**Finding a target band gap among crystals that contain zinc**

Using LDA in Quantum ESPRESSO 7.5, we calculate the band gap of 11 crystals that contain zinc one by one until a value of 0.604 eV, within 0.100 eV, is found. The crystal structures used here had been relaxed beforehand with r2SCAN. The mean atomic mass of each candidate is already known and is listed in the table below.

```
candidate	structure	mean atomic mass (u)
Zn2Cd2Se3S	Pm	78.07
ZnGeP2	I-42d	49.99
ZnS	R3m	48.72
ZnO2	Pa-3	32.46
MgZnO2	Pmmn	30.42
MgZn2CdSi2O8	C2	32.26
Y3ZnAg2	P-3m1	91.31
ZnCd2HgSe4	Pm	100.83
ZnCdO2	R3m	52.45
ZnSnAs2	P-4m2	83.48
MgZnCdHgTe4	Aem2	114.14
```

For crystals that contain zinc, earlier results indicate that the band gap is mostly smaller where the mean atomic mass is higher. The choice of candidates follows this trend. The first candidate is ZnSnAs2. Its band gap is 0.000 eV. We are below the target, so a crystal with a lower mean atomic mass comes next. For Zn2Cd2Se3S, with 78.07 u, the value is 0.641 eV. This is close enough to the target of 0.604 eV, so this is the crystal we set out to find.